# Matching a required substitution energy within antimony-doped crystals

The substitution energy is to be calculated, candidate by candidate, for 17 antimony-doped crystals until one matches 3.514 eV within 0.100 eV. All runs use r2SCAN+D3(BJ) in VASP 6.6.1.

Below, each candidate is given with its change in volume per atom from prior calculations.

| candidate | crystal structure | defect | change in volume (%) |
|---|---|---|---|
| PtTeS | P-3m1 | Sb-doped, cell of 24 atoms | -0.7 |
| W2Mo2Se3S5 | P3m1 | Sb-doped, cell of 36 atoms | 1.6 |
| PtSnS4 | P-3m1 | Sb-doped, cell of 24 atoms | -0.6 |
| GeSnSe4 | P2/m | Sb-doped, cell of 24 atoms | 3.6 |
| Al8Se7S | Pm | Sb-doped, cell of 32 atoms | 1.0 |
| TiSnSe2S2 | P3m1 | Sb-doped, cell of 24 atoms | 3.0 |
| VMoS4 | P-6m2 | Sb-doped, cell of 24 atoms | 3.9 |
| Pt3Se5S | Cm | Sb-doped, cell of 27 atoms | -1.1 |
| HfTiTe2Se2 | Pm | Sb-doped, cell of 24 atoms | -0.7 |
| WMo3Te8 | Pm | Sb-doped, cell of 24 atoms | -2.4 |
| HfTaTe4 | P2/m | Sb-doped, cell of 24 atoms | -0.4 |
| W2Mo2Te3S5 | P3m1 | Sb-doped, cell of 36 atoms | -0.1 |
| Mo2TeSe2S | P3m1 | Sb-doped, cell of 36 atoms | -0.3 |
| Mo2TeSeS2 | P3m1 | Sb-doped, cell of 24 atoms | 0.9 |
| Ga2TeSe | P-6m2 | Sb-doped, cell of 32 atoms | -1.2 |
| TiPdMoS6 | Cm | Sb-doped, cell of 27 atoms | 1.4 |
| WMo3Se4S4 | R3m | Sb-doped, cell of 24 atoms | 0.2 |

Earlier results for antimony-doped crystals show that a larger change in volume per atom mostly goes with a higher substitution energy, which guides the choice of candidates.

The first candidate is Sb-doped WMo3Te8, with a substitution energy of 0.862 eV.

Since the value lies below the target, we choose Sb-doped TiPdMoS6, a crystal with a larger change in volume per atom (1.4 %). It returns 0.863 eV.

To raise the result, the search moves to a larger change in volume per atom with Sb-doped VMoS4 (3.9 %), which gives 4.518 eV.

Linear estimation gives a change in volume per atom of about 3.2 % for the target. Among the candidates left, Sb-doped TiSnSe2S2 lies nearest at 3.0 %, and its result is 3.461 eV.

The search concludes with this crystal, which matches the target.